### Going through crystals that contain silicon for one with the wanted minimum direct gap

Goal: find which of 12 crystals that contain silicon has a minimum direct gap of 4.450 eV, within 0.200 eV. We calculate the minimum direct gap one candidate at a time with TPSS in VASP 6.6.1. The crystal structures were relaxed beforehand with PBE. Here is the mean atomic mass for every candidate, known before the search:

```
candidate          mean atomic mass (u)
Si3N4 (P6_3/m)                     20.0
MgSiN2 (I-42d)                     20.1
Mg2SiSn2O8 (C2/m)                  34.0
OsSi (P2_13)                      109.2
SiGe5 (Imm2)                       65.2
Si5SnC6 (P3m1)                     27.6
Si7SnC8 (R3m)                      25.7
Si3Ge (P2_1/m)                     39.2
Hf2Si3C5 (P3m1)                    50.1
SiGeO4 (C222_1)                    27.5
Ba2ZrSi2O8 (P4bm)                  42.3
SiS2 (I-42d)                       30.7
```

In earlier results for crystals that contain silicon, those with a higher mean atomic mass mostly showed a smaller minimum direct gap. So we lean on the mean atomic mass when choosing.

SiGe5 goes first and gives 0.240 eV.

That falls short. Trying a lower mean atomic mass with Si3N4 (20.0 u) gives 4.576 eV.

That matches 4.450 eV within the tolerance, so this is our crystal.